We have 17 films that contain selenium and want one whose work function is 4.089 eV, plus or minus 0.060 eV. One candidate at a time, we calculate it with PBEsol in VASP 6.6.1.

So before starting, here is the mean nearest-neighbour distance of each candidate, as found in earlier calculations.

| candidate | crystal structure | film | mean nearest-neighbour distance (Å) |
|---|---|---|---|
| Ti3Nb3Se2O10(100) | – | 10 Å, Se at the surface | 2.024 |
| MnSe(001) | – | 8 Å, Mn at the surface | 2.600 |
| TbSe(110) | rock salt | 4.1 Å | 2.768 |
| Ta4SeS(110) | P4mm | 7.1 Å | 2.569 |
| ZnCuSe2(11-20) | R3m | 7.8 Å | 2.329 |
| PdSe2(100) | Pa-3 | 12.4 Å | 2.461 |
| PdTeSe(11-20) | P3m1 | 7.8 Å | 2.550 |
| InSe(010) | Pnnm | 22.1 Å | 2.679 |
| SnSe(110) | rock salt | 10.6 Å | 2.858 |
| Pb5Se2S3(11-20) | R-3m | 6.3 Å | 2.780 |
| Cr3Te2Se(11-20) | P-6m2 | 3.8 Å | 2.590 |
| Sc2Se2O(0001) | – | 7 Å, Se at the surface | 2.397 |
| MgCuSe2(100) | Pmn2_1 | 4.0 Å | 2.342 |
| Te5Se2(0001) | – | 14 Å, Se at the surface | 2.674 |
| In2TeSe(11-20) | R-3m | 4.2 Å | 2.786 |
| Cd3Se2S(11-20) | P-3m1 | 5.9 Å | 2.713 |
| MgGeSeO2(100) | – | 11 Å, Se at the surface | 1.976 |

For films that contain selenium, the mean nearest-neighbour distance and the work function have mostly moved in opposite directions in earlier results: a larger mean nearest-neighbour distance, a smaller work function. That tells us where to look next.

1. So we try MgGeSeO2(100) first, and the work function is 4.376 eV.
2. The result is above the target, so we pick a crystal with a larger mean nearest-neighbour distance, namely Ti3Nb3Se2O10(100) at 2.024 Å, and get 5.092 eV.
3. Against what the rule of thumb suggests, Ti3Nb3Se2O10(100) takes us further from the target, which shows the mean nearest-neighbour distance isn't the whole story. We're over the target, so the next candidate should have a larger mean nearest-neighbour distance. Sc2Se2O(0001) has 2.397 Å, and it comes out at 4.818 eV.
4. The value is above the target, so we move to Te5Se2(0001), with its larger mean nearest-neighbour distance of 2.674 Å. It gives 5.010 eV.
5. The rule of thumb doesn't hold for Te5Se2(0001): the result got further from the target, so other things matter besides the mean nearest-neighbour distance. We're over the target, so the next candidate should have a larger mean nearest-neighbour distance. SnSe(110) has 2.858 Å, and it comes out at 4.091 eV.

Since the result is within the tolerance of the target value, this is the crystal we wanted.